Using UPET with PET-OMAD-S, the search determines the share of Pd replaced by Pt at which the longitudinal speed of sound of Pd (fcc) equals 4.456 km/s, within a tolerance of 0.030 km/s. Calculations are limited to a fixed set of settings, namely 0, 25, 50, 75 and 100 %.

The search begins at 75 %, where the calculation gives 4.114 km/s. As the result is too low and the direction of change is not yet known, the workflow tries 25 % next and obtains 4.442 km/s. This result lies within the tolerance around the target of 4.456 km/s, so the search stops here after two runs.